### Finding the biaxial strain in the (001) plane that gives La2AlFeO6 (C2/m) a wanted volume per atom

The task is to find the biaxial strain in the (001) plane at which the volume per atom of La2AlFeO6 (C2/m) reaches 11.55 Å³, within 0.02 Å³. We answer it with PBEsol calculations in VASP. Calculations are available only at 0, +1, +2 and +3 %, so the answer has to be chosen from among these settings.

We begin at 0 % and obtain 11.40 Å³. As the value we have is too low, we use the fact that stretching a crystal usually gives it more volume to decide where to go next. This points to +1 %, for which the calculation gives 11.55 Å³. That is close enough to the target, and the search is complete after two runs.